At which pressure does the minimum direct gap of CF4 (C2/c) come to 9.48 eV, within 0.03 eV? We answer this with rVV10 calculations in VASP. Calculations are available only at 0, 1, 2, 3 and 4 GPa.

Starting at 1 GPa, we obtain 9.23 eV.

Since the result falls short of the target and the direction of change is not yet known, a second run follows at 3 GPa, yielding 9.47 eV. The result meets the target of 9.48 eV within the tolerance, ending the search after two runs.